## The density of crystals of space group P-6m2 compared with a target value

Among 16 crystals of space group P-6m2, a crystal with a density of 8.33 g/cm³, within 0.20 g/cm³, is sought. Calculations with rev-vdW-DF2 in VASP 6.6.1 are carried out for one candidate after another. Known values of the mean atomic mass for the candidates are given in the following table.

| candidate | mean atomic mass (u) |
|---|---|
| TaTeSe | 129.17 |
| TaMoTe2S2 | 99.37 |
| TiMoTe2Se2 | 92.83 |
| ZrWTe4 | 130.91 |
| ReMoTe2Se2 | 115.88 |
| VMo3S8 | 49.61 |
| Ga2NCl | 47.23 |
| Mn2PBr | 55.19 |
| Mo3SnTe8 | 118.95 |
| NbWP2Br2 | 83.08 |
| NbSbBr | 98.19 |
| TaNbW2Se8 | 106.11 |
| RuBPN | 39.22 |
| Ge3SnCl8 | 51.68 |
| Re2WS6 | 83.18 |
| GaInTe2 | 109.94 |

Earlier results for crystals of space group P-6m2 show that those with a higher mean atomic mass mostly have a higher density. This was used to guide the choice of candidates. The search begins with RuBPN, which gives 4.56 g/cm³. With the result too low, TaNbW2Se8 is taken next, as its mean atomic mass of 106.11 u is higher. It gives 8.27 g/cm³. The target 8.33 g/cm³ is thereby met, so this crystal was taken as the one looked for.